# Finding the strain along [100] under uniaxial stress that gives BiS2 (C2/m) its desired transverse strain

At which strain along [100] under uniaxial stress does the transverse strain of BiS2 (C2/m) reach −0.26 %, within 0.06 %? Calculations with PBEsol in VASP are used to answer this question. Calculations are available only at the following settings: -1.6, -0.8, +0.8 and +1.6 %.

At −0.8 %, the starting point, the calculation returns 0.29 %. It is well established that a crystal that is stretched in one direction usually shrinks across it. As the current result was too high, the setting +1.6 % was the sensible next choice, and it returned −0.55 %.

On a linear estimate from the last two runs, the target lies near +0.77 %. The nearest setting on offer is +0.8 %, with a result of −0.28 %. With this result inside the tolerance, the search is complete after three runs.